Goal of this search: a band gap of 1.43 eV for InAs (wurtzite), with a tolerance of 0.08 eV. The setting varied is share of In replaced by Al. Calculations use PBEsol in GPAW. Only a limited set of settings is available. It consists of 0, 33.3, 66.7, 83.3 and 100 %.

First try: 33.3 %. This gives 0.39 eV. This falls short of the target. A single point cannot show the way. At 0 %, the second run gives 0.00 eV. The result moved away from the target. Next is 66.7 %, on the other side. It gives 1.14 eV. The linear estimate from the last two runs is 84 %. Nearest to that is 83.3 %, which gives 1.46 eV. That is close enough to 1.43 eV. The search stops after four runs.